### Finding the biaxial strain in the (0001) plane that gives GaIn3Sb4 (P3m1) a target volume per atom

The target here is a volume per atom of 33.099 Å³ for GaIn3Sb4 (P3m1), accepted within 0.100 Å³. Runs at different values of the biaxial strain in the (0001) plane are calculated with PBEsol in VASP until one meets it. Runs are available only at the following settings: 0, +1.5, +3 and +4.5 %.

At +3 %, the first calculation gives 34.631 Å³.

So far the value is too high. It is known that stretching a crystal usually gives it more volume, and this points to 0 % as the next setting. The run there returns 33.120 Å³. This value matches 33.099 Å³ within the tolerance, which ends the search.